Search among crystals of space group P6_3/mmc for a crystal with a set volume per atom

The question addressed is which of 13 crystals of space group P6_3/mmc has a volume per atom of 25.6 Å³, within 1.0 Å³. The volume per atom is calculated one candidate at a time with PET-OMat-S in UPET.

The following table gives the mean atomic mass, already known, for each candidate.

```
candidate	mean atomic mass (u)
WN2	70.62
Ni3Ge	62.18
ScGaO3	32.54
AlInSe3	75.74
GdAlCu	82.59
Ta3SiC2	99.16
Cr2AlN	36.25
V2AlN	35.72
Al3Rh	45.96
SnP	74.84
PbTe	167.40
In2Pt3	162.98
Ba3LiN	86.59
```

Earlier results for crystals of space group P6_3/mmc show that those with a higher mean atomic mass mostly have a larger volume per atom. This trend is used to guide the choice of candidates.

A first calculation was made for V2AlN, giving 11.8 Å³.

Since the result was too low, Ba3LiN was chosen next for its higher mean atomic mass of 86.59 u. A value of 41.2 Å³ was obtained.

According to a straight line through the last two results, a mean atomic mass of about 59.60 u is needed. The nearest remaining candidate, Ni3Ge (62.18 u), gave 11.4 Å³.

A straight line through the last two results puts the target at a mean atomic mass of about 73.81 u. Of the remaining candidates, SnP comes nearest (74.84 u), and it gave 26.4 Å³.

The search was completed after four runs: SnP gives 26.4 Å³, within the tolerance.